**Density of states near the Fermi level across crystals that contain titanium: search for a target value**

The task was to identify, among 15 crystals that contain titanium, a crystal with a density of states near the Fermi level of 0.73 states/eV per atom ± 0.04 states/eV per atom. I calculated candidates one by one using BEEF-vdW in VASP.

The table below gives the volume per atom of each candidate, taken from earlier calculations.

| candidate | structure | volume per atom (Å³) |
|---|---|---|
| TiV2Si6 | C222 | 13.108 |
| TiIr3 | Cu3Au type | 14.641 |
| TiAlWMo | P4mm | 15.906 |
| Ti3CN2 | Immm | 9.809 |
| HfTi3N4 | I4/mmm | 10.246 |
| TiTa | P4/nmm | 17.779 |
| TiTaVN3 | P-6 | 10.602 |
| Ti3Te5Se | R3 | 27.953 |
| Ti3Pd2 | I4/mmm | 16.408 |
| Ti3Co4 | I4/mmm | 13.252 |
| TiNbSi2Ge2 | F222 | 15.322 |
| TiCu3 | Cu3Au type | 13.831 |
| Ti3Pd5 | P4/mmm | 15.916 |
| TiAlCu | Imma | 14.852 |
| Ti4C3O | R-3m | 10.243 |

Earlier results for crystals that contain titanium show that those with a larger volume per atom mostly have a higher density of states near the Fermi level. I use this to guide the choice. I began with TiTa, whose density of states near the Fermi level I calculated as 1.92 states/eV per atom. To bring the value down, I picked Ti3CN2, with a smaller volume per atom (9.809 Å³), and got 0.38 states/eV per atom. By a linear estimate from the last two results, the target corresponds to a volume per atom near 11.620 Å³. The closest candidate left is TiTaVN3, at 10.602 Å³. It gave 0.27 states/eV per atom. Against the rule of thumb, TiTaVN3 moved away from the target. Since the volume per atom does not decide everything, I carried on. Since the value falls short of the target, I took TiAlCu, whose volume per atom is larger at 14.852 Å³. The result was 0.73 states/eV per atom. This is the crystal the search was meant to find, and no further candidates need checking.